Matching a wanted density of states near the Fermi level within a set of crystals that contain cadmium

Among 10 crystals that contain cadmium, one with a density of states near the Fermi level of 1.4 states/eV per atom, within 0.1 states/eV per atom, is sought. Calculations with WC in Elk 10.4.9 are run one candidate at a time. Relaxation of the structures was done earlier, with r2SCAN. The following table lists the candidates with their mean atomic mass, known beforehand.

```
candidate     structure  mean atomic mass (u)
CdPd          CsCl type                 109.4
Cd2Ge      antifluorite                  99.1
CaCd3O4           Pm-3m                  55.2
Li2CdSn           P-6m2                  61.2
SrCd3O4           Pm-3m                  61.1
LaCd          CsCl type                 125.7
Cd3HgO4           Pm-3m                  75.2
CdSe          rock salt                  95.7
Li2CdPb           P-6m2                  83.4
CdPt3        Cu3Au type                 174.4
```

Earlier results for crystals that contain cadmium show a trend. Those with a higher mean atomic mass mostly have a higher density of states near the Fermi level. We use this to guide the choice.

CaCd3O4 is the first candidate. It gives 0.1 states/eV per atom.

Since the value is too low, we move to a higher mean atomic mass. The candidate is LaCd (125.7 u), which gives 1.4 states/eV per atom.

This crystal meets the target. The search took two runs.